## Setting the pressure for a given band gap of H4C8N (P-1)

Sought is the pressure at which H4C8N (P-1) has a band gap of 1.299 eV (within 0.020 eV). Calculations with EV93 in VASP are used for this. Prior to these calculations, the structures were relaxed with HSE06+D3. No settings other than 0, 1, 2, 3 and 4 GPa are accessible for the runs.

A starting run at 0 GPa yields 1.608 eV. Too high a value was returned by the first run, made at an extreme setting. This left settings on a single side, of which 2 GPa was taken next. It gave 1.424 eV. About 3.4 GPa is obtained as a linear estimate from the last two runs. 3 GPa is the nearest setting available, and 1.355 eV is found there. The last two runs are joined by a straight line, which meets the target at about 3.8 GPa. The nearest setting, 4 GPa, gives 1.286 eV. The target of 1.299 eV is reached within the tolerance. No further settings were tried.